### Screening films that contain cadmium for a specified work function

Of 12 films that contain cadmium, which reaches a work function of 4.697 eV, within 0.050 eV? Calculations with PBEsol in VASP answer this, one candidate at a time. The mean nearest-neighbour distance of each candidate, known from earlier calculations, is listed below.

```
candidate	crystal structure	film	mean nearest-neighbour distance (Å)
CdPb(11-20)	R-3m	11.8 Å	3.133
CdAg3(0001)	P6_3/mmc	4.7 Å	2.880
Li2InCd(111)	–	8 Å, In at the surface	2.833
CdCoIrSi(110)	P4mm	6.0 Å	2.452
Mg15Al2Cd3(111)	–	13 Å, Al at the surface	3.066
CdPdO3(010)	Cc	7.1 Å	1.958
CdPt3(111)	Cu3Au type	6.9 Å	2.766
Al2CdPd(111)	–	7 Å, Al at the surface	2.860
CdHgPt2Pb2(110)	–	9 Å, Hg at the surface	2.768
SrCd(110)	–	11 Å, Sr at the surface	3.335
CdSnSb2(11-20)	P3m1	6.9 Å	2.788
CdAuSn2(10-10)	P-3m1	15.6 Å	2.794
```

Within films that contain cadmium, earlier results show mean nearest-neighbour distance and work function mostly moving in opposite directions, a larger mean nearest-neighbour distance with a smaller work function. This guides the search.

The search starts with SrCd(110), which gives 2.859 eV. The value lies below the target, so CdCoIrSi(110) is chosen for its smaller mean nearest-neighbour distance, 2.452 Å. It yields 4.688 eV. The result is within the tolerance. This crystal is the one sought, found after two runs.